Which pressure brings the mean nearest-neighbour distance of CoCuAg2 (Pmm2) to a set value?

The task is to find the pressure at which CoCuAg2 (Pmm2) has a mean nearest-neighbour distance of 2.584 Å, within 0.003 Å. Calculations with PBEsol in VASP provide the answer. Only the settings 0, 3, 6, 9 and 12 GPa are available for runs.

The search begins at 12 GPa, which gives 2.571 Å.

So far the result is too low. We know that pressure usually brings the atoms closer together. This tells us which side to search, and the next run uses 9 GPa, which gives 2.584 Å.

With this result the search is complete.